Using SevenNet 0.13.0 with SevenNet-0, the search determines the biaxial strain in the (001) plane at which the density of Hf2N2O (C2/c) equals 10.722 g/cm³, within a tolerance of 0.020 g/cm³. The available settings are -3, -2, -1 and 0 %, and runs at any other setting are not possible.

Starting at 0 %, the workflow obtains 10.526 g/cm³.
The value obtained so far is too low. Because stretching a crystal usually lowers its density, the search moves to -2 %, which gives 10.730 g/cm³.
The result is within the tolerance, so the workflow accepts it and stops the search.